Candidates from 11 crystals of space group P-43m that contain tellurium are calculated one by one with PBEsol in GPAW until one has an effective electron mass of 0.24 mₑ within 0.01 mₑ. From earlier calculations, the candidates have the following band gaps.

```
candidate   band gap (eV)
SrLi3GaTe4           0.81
Cd3HgTe4             0.30
BaLi3GaTe4           1.26
MgBe3Te4             2.18
Li3NbTe4             1.43
CaLi3GaTe4           0.61
Mg3Ag2Te4            0.81
Cd4TeSe3             0.42
MgZn3Te4             1.35
MgCd3Te4             1.05
Cd4TeS3              0.63
```

Since earlier results for crystals of space group P-43m that contain tellurium show that a larger band gap mostly goes with a larger effective electron mass, the choice follows this trend. MgBe3Te4 comes first and gives 0.39 mₑ. Being too high, the result calls for a smaller band gap. Li3NbTe4, with 1.43 eV, gives 1.24 mₑ. The result for Li3NbTe4 runs against the rule of thumb and lies further from the target, so more than the band gap matters. We continue. A smaller band gap should lower the result, so Cd4TeSe3 (0.42 eV) is calculated next, giving 0.04 mₑ. From the last two results, a straight line suggests a band gap of about 0.59 eV. CaLi3GaTe4, with 0.61 eV, is nearest among the rest and gives 0.24 mₑ. This crystal matches the target of 0.24 mₑ within tolerance and is the one sought, found after four runs.